**Screening crystals that contain titanium for a target bulk modulus**

Here we look for a crystal among 11 crystals that contain titanium with a bulk modulus of 119.0 GPa, within 8.0 GPa, calculating the bulk modulus with PET-OMat-S in UPET candidate by candidate.

The table below lists the formation energy of each candidate, taken from earlier calculations.

```
candidate            formation energy (eV/atom)
TiAlNiRu (P4mm)                         -0.6608
TiNi9Mo2 (R3m)                          -0.1621
TiAl2Ni (Pmn2_1)                        -0.4365
TiZnCu2Se2S2 (Aem2)                     -0.6135
TiNbSi2Ge2 (C2)                         -0.4473
Hf3Ti2WN6 (Pm)                          -1.4932
Ti3Cr2MoN6 (P-6)                        -0.8675
Hf2Ti2VN5 (I4mm)                        -1.6200
Ti3TaSi4 (Pmm2)                         -0.4430
Li4Zr3Ti (I4mm)                          0.0968
Ti2Nb2CN3 (I4/mmm)                      -1.2101
```

Among crystals that contain titanium, a higher formation energy has mostly gone with a lower bulk modulus in earlier results. That is a useful guide for picking the next candidate. The first candidate is TiNbSi2Ge2, and its bulk modulus comes out as 139.7 GPa. To bring the value down, a crystal with a higher formation energy is needed. TiAl2Ni, with a formation energy of -0.4365 eV/atom, gives 124.4 GPa. So this is the crystal in question, and the search stops after two runs.